The task is to find the pressure that brings the volume per atom of MgPbSe2 (I4/mcm) to 25.069 Å³, within 0.090 Å³. Calculations with PBE in VASP answer it. At present the workflow accepts just the settings 0, 1, 2 and 4 GPa.

Our first run uses 2 GPa and returns 24.076 Å³. The current value is too low, and pressure lowers the volume per atom. The next run therefore uses 0 GPa and returns 25.057 Å³. This lies within the tolerance, and the search closes after two runs.